## Search over strain along [010] under uniaxial stress for a chosen minimum direct gap of GeSn3O8 (C2/m)

The minimum direct gap of GeSn3O8 (C2/m) depends on the strain along [010] under uniaxial stress, and PBE runs in GPAW 26.7.0 are used to find where it reaches 0.857 eV, within 0.009 eV. Before these calculations, all structures had been relaxed with PBEsol. Calculations can be performed at -2.4, -1.6, -0.8 and 0 % only.

The initial run is made at 0 % and gives 0.729 eV. With the first run at an end of the range and its value too low, only one direction is left to explore. The workflow continues with −1.6 %: 0.854 eV. The result matches the target 0.857 eV within the tolerance, so no further runs are needed.